**Biaxial strain in the (001) plane as a control parameter for the volume per atom of ZrTiCl8 (P2)**

The aim here is to find the biaxial strain in the (001) plane at which the volume per atom of ZrTiCl8 (P2) equals 26.395 Å³ to within 0.030 Å³. The calculations use PBE+D3(BJ) as implemented in VASP. Calculations are available only at 0, +0.5, +1 and +1.5 %.

The initial run is made at 0 % and gives 26.188 Å³. It is known that stretching a crystal usually gives it more volume. Given a result that is too low, the search continued with +1 %, which gave 26.618 Å³. A straight line through the last two runs reaches the target at about +0.48 %. The nearest available setting is +0.5 %, which gives 26.401 Å³. With this result inside the tolerance, the search is complete.

The table below lists all runs described above in the order in which they were carried out.

```
strain (%)  volume per atom (Å³)
0                         26.188
1                         26.618
0.5                       26.401
```